## Adjusting pressure to reach a target volume per atom in AlBiS3 (R3c)

The aim is to find the pressure at which the volume per atom of AlBiS3 (R3c) reaches 20.60 Å³, within 0.02 Å³, using PBEsol calculations in Quantum ESPRESSO. For now, the runs are limited to the settings 0, 0.5, 1 and 1.5 GPa.

The search begins at 0 GPa, which gives 20.94 Å³. So far the result is too high. It is known that pressure lowers the volume per atom. Following this, the search moves to 1 GPa and obtains 20.61 Å³. This meets the target: at 1 GPa the value is 20.61 Å³, after two runs.